Locating the biaxial strain in the (001) plane at which TiNbO4 (I-4m2) reached the desired volume per atom

We sought the biaxial strain in the (001) plane at which TiNbO4 (I-4m2) had a volume per atom of 12.73 Å³, within 0.02 Å³, and answered the question with PBE in VASP 6.6.1. Only the settings 0, +1.2, +2.4 and +3.6 % were open to calculation.

At 0 %, the first calculation yielded 12.57 Å³. The value obtained so far was too low. Since stretching a crystal usually gives it more volume, the next run used +2.4 %, which gave 12.74 Å³. This met the target: at +2.4 %, the value was 12.74 Å³, after two runs in all.